Task: find which of 10 films with (100) faces has an electron affinity of 4.5 eV, within 0.1 eV. The electron affinity is calculated for one candidate at a time, with PBEsol in GPAW. All geometries come from a prior relaxation with LDA. From earlier calculations, the band gap of every candidate is known. It is listed below.

\begin{tabular}{lrrr}
\hline
candidate & crystal structure & film & band gap (eV) \\
\hline
TiO2(100) & C2/m & 17.3 Å & 2.74 \\
YBiTeO2(100) & I4mm & 7.8 Å & 1.29 \\
GaCu2BSe4(100) & I-4 & 13.3 Å & 0.28 \\
GaInSb2(100) & Pmn2\_1 & 8.8 Å & 0.98 \\
ZrTiO4(100) & I-4m2 & 5.8 Å & 2.50 \\
GaTlSe2(100) & I4/mcm & 11.7 Å & 0.51 \\
PbClF(100) & P4/nmm & 10.0 Å & 3.37 \\
Sc2SeS2(100) & I-4m2 & 7.6 Å & 0.44 \\
Li2HfO3(100) & C2/m & 4.7 Å & 3.99 \\
Si2GeC(100) & Pmn2\_1 & 8.4 Å & 0.33 \\
\hline
\end{tabular}

Earlier results on films with (100) faces are used here. In that group, the electron affinity is mostly smaller where the band gap is larger.

1. Start: PbClF(100), with an electron affinity of 2.9 eV.
2. Below target. Next candidate: YBiTeO2(100), whose band gap is smaller at 1.29 eV. Result: 2.7 eV.
3. The result for YBiTeO2(100) moved away from the target, against the rule of thumb. The band gap does not decide alone. The search continues. Since the result falls short of the target, we turn to a smaller band gap and take GaCu2BSe4(100), with 0.28 eV, which gives 4.7 eV.
4. By a straight line through the last two results, the target lies near 0.38 eV in band gap. Si2GeC(100) is closest at 0.33 eV. It gives 4.4 eV.

That matches the target of 4.5 eV. This is the crystal sought.